# Finding the biaxial strain in the (111) plane that gives CdS (zinc blende) a target mean nearest-neighbour distance

This entry searches for the biaxial strain in the (111) plane at which CdS (zinc blende) has a mean nearest-neighbour distance of 2.5857 Å, within 0.0010 Å. All runs use MACE-MPA-0 in MACE 0.3.16. Runs are available only at -1, 0, +1 and +2 %.

The search starts at 0 %. The result is 2.5755 Å. The value so far is too low. Since stretching a crystal usually moves its atoms apart, the next setting is +2 %. It gives 2.5852 Å. This is within the tolerance. The search ends.